Calculations with SIESTA 5.4.2 at the PBE level are used to find the pressure at which TaVS5 (I4mm) has a density of 3.183 g/cm³ ± 0.030 g/cm³. Calculations are available only at 0, 1.5, 3, 4.5 and 6 GPa.

A first calculation at 1.5 GPa gives 3.054 g/cm³. The current value is too low. Since pressure raises the density, the next setting is 4.5 GPa, which gives 3.308 g/cm³. From the last two points, a straight line predicts the target at about 3.0 GPa. Running at 3 GPa, the nearest available value, gives 3.166 g/cm³. This is within the tolerance, and the search ends.